We searched for the pressure at which HfNb2N3 (P-3m1) had a mean nearest-neighbour distance of 2.191 Å, allowing a deviation of 0.001 Å. All runs used PET-OMAD-S in UPET. We could only run calculations at 0, 2.5, 5 and 7.5 GPa, so we limited the search to these settings.

As a starting point we chose 2.5 GPa. The result was 2.196 Å. We were too high at this stage. Since pressure usually brings the atoms closer together, we moved to 5 GPa, on the side that should correct this. That run gave 2.191 Å. That result fell within the tolerance of the target, and we ended the search after two runs.